Which of 9 crystals of space group P2_13 has an elastic constant C12 of 75.24 GPa, to within 4.00 GPa? To answer this, the elastic constant C12 is calculated with PET-OMAD-S in UPET for one candidate at a time.

The table below lists the volume per atom of each candidate, taken from earlier calculations.

```
candidate,volume per atom (Å³)
SnSO,15.580
CoAsS,13.890
CoSbS,15.918
OsSi,13.341
FeSi,10.663
PtBiSe,22.279
PdAsS,17.387
RuSi,12.877
CoGe,11.893
```

Among crystals of space group P2_13, a larger volume per atom has in earlier results mostly gone together with a lower elastic constant C12. The search draws on this tendency. The first candidate is RuSi, for which the elastic constant C12 comes out as 162.38 GPa. The result lies above the target. A candidate with a larger volume per atom is therefore selected, namely PdAsS, at 17.387 Å³, and its calculation yields 76.88 GPa. This crystal thus satisfies the criterion, and the search ends here.